Among 9 crystals that contain fluorine, one was sought whose volume per atom came to 35.5 Å³, to within 0.9 Å³. The candidates were calculated one by one with rSCAN, using GPAW.

The table below lists the mean atomic mass of the candidates, which was known before the search began.

```json
[
  {"candidate": "CdF2 (fluorite)", "mean atomic mass (u)": 50},
  {"candidate": "Cs2IF (P4/mbm)", "mean atomic mass (u)": 103},
  {"candidate": "SrF2 (fluorite)", "mean atomic mass (u)": 42},
  {"candidate": "RbCaF3 (cubic perovskite)", "mean atomic mass (u)": 37},
  {"candidate": "Cs2BrF (P4/mbm)", "mean atomic mass (u)": 91},
  {"candidate": "YF3 (ReO3 type)", "mean atomic mass (u)": 36},
  {"candidate": "Cs2ClF (P4/mbm)", "mean atomic mass (u)": 80},
  {"candidate": "NaF (rock salt)", "mean atomic mass (u)": 21},
  {"candidate": "PbF2 (fluorite)", "mean atomic mass (u)": 82}
]
```

Among crystals that contain fluorine, a higher mean atomic mass had mostly gone with a larger volume per atom in earlier results. The choice of candidates followed this trend. The first candidate was RbCaF3, whose volume per atom came out at 17.5 Å³. As the value was below the target, PbF2 was calculated next, having a higher mean atomic mass, 82 u. It gave 17.0 Å³. For PbF2, the value moved away from the target rather than toward it. This showed that the mean atomic mass did not decide everything, and the search was continued. Since the result was too low, the search moved to Cs2IF, a crystal with a higher mean atomic mass of 103 u. Its value was 41.5 Å³. A straight line through the last two results put the target at a mean atomic mass of about 98 u. Of the candidates left, Cs2BrF came nearest, at 91 u, and it gave 35.6 Å³. With this, the crystal in question had been found, and the search concluded.